This search addresses the biaxial strain in the (001) plane at which CuSn3O4 (P4mm) attains a volume per atom of 16.82 Å³ (tolerance 0.02 Å³), using SIESTA at the vdW-DF-cx level. Runs could be performed at 0, +1, +2 and +3 % only.

The first run, at +1 %, gives 16.51 Å³. The value obtained so far was too low. Since stretching a crystal usually gives it more volume, the search was moved to +2 %, where 16.67 Å³ was obtained. A linear estimate from the last two runs places the target near +2.9 %, so the closest available setting, +3 %, is used next and yields 16.81 Å³. With this value, the target of 16.82 Å³ is reached within the tolerance after three runs, and the search was stopped.